The task is to find, among 10 crystals of two elements, one with a band gap of 2.6 eV, to within 0.2 eV. Each candidate is calculated separately with LDA in the unnamed plane-wave code. All structures were first relaxed with PBEsol. Only then were the listed properties calculated, with a different method.

For all candidates the mean atomic mass is known beforehand. The table below gives it.

```
candidate  structure  mean atomic mass (u)
GeO2            Pbcn                 34.88
Al6Se7        P2_1/m                 54.98
FePb           P2_13                131.52
NiPd            Imma                 82.56
SiO2            Pbcn                 20.03
FeSn           P2_13                 87.28
SnO2            Pbcn                 50.24
TiO2            Pbcn                 26.62
NiPd            R-3m                 82.56
SiO2        P4_12_12                 20.03
```

Earlier data on crystals of two elements show a tendency that helps here. Those with a higher mean atomic mass mostly have a smaller band gap, and the next candidate is chosen accordingly.

For NiPd (Imma), the first candidate, the calculated band gap is 0.0 eV.

The value is too low. A lower mean atomic mass should help, so SnO2 (50.24 u) is next. Its result is 1.2 eV.

That is too low, so the next candidate has a lower mean atomic mass: TiO2, with 26.62 u. It gives 2.6 eV.

This crystal meets the target of 2.6 eV, and the search stops after three runs.